Which of 9 crystals of three elements has a minimum direct gap of 2.779 eV, within 0.090 eV? The minimum direct gap is calculated with rVV10 in the unnamed plane-wave code, one candidate at a time. The candidates are listed with their known mean atomic masses:

| candidate | structure | mean atomic mass (u) |
|---|---|---|
| GeSb2S4 | R3m | 63.48 |
| AlBN2 | Pmm2 | 16.45 |
| ScSiSe3 | P-31m | 61.99 |
| W2TeSe3 | C2/m | 122.03 |
| B6SbN5 | R32 | 21.39 |
| CdZnS2 | P-6m2 | 60.48 |
| ZnWO4 | P2/c | 52.20 |
| MoTeSe | P-6m2 | 100.84 |
| GeSnO4 | P-3m1 | 42.56 |

Earlier results for crystals of three elements show that those with a higher mean atomic mass mostly have a smaller minimum direct gap. This trend, which holds for crystals of three elements, was used to guide the choice. GeSnO4 is calculated first: 1.480 eV. Below target, hence a candidate with a lower mean atomic mass: AlBN2 (mean atomic mass 16.45 u) gives 2.691 eV. This matches the target within the tolerance, and the search ends with this crystal.